**Search over biaxial strain in the (0001) plane for a target density of ScAlN2 (P3m1)**

Calculations with r2SCAN in VASP 6.6.1 are used to find the biaxial strain in the (0001) plane at which the density of ScAlN2 (P3m1) comes to 3.39 g/cm³, within 0.01 g/cm³. Only the settings -3, -1.5, 0, +1.5 and +3 % are available for the runs.

A first run was made at 0 %, giving 3.35 g/cm³. It is known that stretching a crystal usually lowers its density. As the current value is too low, -3 % is chosen for the next run, and a value of 3.45 g/cm³ is obtained.

A linear estimate from the last two runs places the target near -1.2 %. The closest available setting is -1.5 %, where 3.39 g/cm³ was obtained. The tolerance is met, so the search is ended here.